This search looks for the biaxial strain in the (001) plane that brings the strain normal to the plane of Co2NiSi6 (I4/mmm) to −1.2 %. A deviation of up to 0.2 % is accepted. All runs use PBEsol in VASP. Runs were possible only at the settings -2, -1, +1 and +2 %.

The first run, at −2 %, gives 2.6 %. The value obtained so far is too high. Since a crystal that is stretched in a plane usually gets thinner across it, the search moves to +1 %. This run gives −1.1 %. The result falls within the tolerance. In total, the search took two runs.